At which strain along [100] under uniaxial stress would the uniaxial stress of Si2GeN4 (P2_1/m) come to -2.339 GPa, within 0.500 GPa? We answered this with PET-OMat-S runs in UPET. The search was limited to the settings for which runs were possible, namely -2, -1, +1 and +2 %.

At -2 %, the first result was -5.085 GPa. So far the value had been too low. As more stretching needs more tensile stress, the search continued at +1 %, where the result was 2.526 GPa.

Following a straight line through the previous two runs to about -0.9 %, we ran at the nearest setting, -1 %, and obtained -2.563 GPa. The value was within the tolerance, which ended the search.